Calculations with PBE in VASP are used to find the biaxial strain in the (11-20) plane at which the volume per atom of TaNbAg2O6 (R3) comes to 12.407 Å³, allowing a deviation of 0.020 Å³. It should be understood that results can be obtained solely at -2, -1, 0, +1 and +2 %.

The search begins at 0 %, where the value obtained is 12.521 Å³. The value obtained so far is too high. Since stretching a crystal usually gives it more volume, the next run is made at −2 %, which gives 12.286 Å³. On a linear estimate from the preceding two runs, the target should be met near −1.0 %. The next run is at −1 %, the nearest setting available, and gives 12.405 Å³. This result agrees with the target of 12.407 Å³ within the tolerance, and the search ends after three runs.